With PET-OMat-S in UPET, 12 crystals that contain aluminium are calculated one at a time until a shear modulus within 2.00 GPa of 45.28 GPa is found.

The volume per atom of each candidate is known from earlier calculations and is listed below.

| candidate | structure | volume per atom (Å³) |
|---|---|---|
| MnAl4FeMo6 | I4mm | 14.7 |
| Ta4AlCo8Ag3 | I4/mmm | 13.5 |
| AlIn3P4 | P-43m | 24.9 |
| Sr2Al2GaGe | Pmm2 | 26.5 |
| TiNb3Al4Ru8 | R-3m | 14.7 |
| Al3AsP2 | Cm | 21.7 |
| AlTlAsP | Pmn2_1 | 25.6 |
| Ta6AlGa | Pm-3 | 17.6 |
| Al3Fe5 | Cmmm | 11.6 |
| AlRh | P3m1 | 14.4 |
| Cs3NbAl2Si3 | P-62m | 34.3 |
| Al3GaInSb5 | Pm | 31.4 |

Among crystals that contain aluminium, earlier calculations indicate that a larger volume per atom usually goes with a lower shear modulus, and the search is guided accordingly.

Candidate 1: Cs3NbAl2Si3. Result: 14.32 GPa.

Too low. Moving to a smaller volume per atom, the search takes Sr2Al2GaGe, whose volume per atom is 26.5 Å³, and obtains 35.50 GPa.

Joining the two latest results by a straight line places the target near a volume per atom of 22.9 Å³. Al3AsP2, with 21.7 Å³, is the nearest remaining candidate and yields 43.92 GPa.

The crystal sought has thus been found, and the search is complete.